Here we search 11 crystals that contain cobalt for a maximum zone-centre phonon frequency without LO shift of 309.49 cm⁻¹ within 3.00 cm⁻¹. We run EAM calculations in LAMMPS, one candidate after the other.

Earlier calculations provide the volume per atom for all candidates, listed here.

| candidate | structure | volume per atom (Å³) |
|---|---|---|
| Fe4Co3Pd | P4/mmm | 11.781 |
| CoCu2Ag | R3m | 13.288 |
| Co3Ni4Cu | P2/m | 11.097 |
| Fe3Co3Ni5Pt | Pm | 11.284 |
| CoCu3 | P-6m2 | 11.753 |
| Fe3Co7 | Amm2 | 11.197 |
| CoNiPdPt | Pmmm | 12.864 |
| FeCo5Pt6 | Cmmm | 12.864 |
| CoNi2Pd2 | R3m | 12.812 |
| Co3Ni3Cu2 | Pmm2 | 11.201 |
| Fe2Co3Au3 | Pmmm | 13.395 |

Earlier results for crystals that contain cobalt suggest a trend: a larger volume per atom usually comes with a lower maximum zone-centre phonon frequency without LO shift. The choice of candidates follows this trend.

Our first calculation is for CoCu2Ag, with a result of 259.58 cm⁻¹. The result is below the target, so the next candidate should have a smaller volume per atom. We take Fe4Co3Pd, whose volume per atom is 11.781 Å³, and get 311.85 cm⁻¹. This result agrees with 309.49 cm⁻¹ within the tolerance, and the search ends with this crystal after two runs.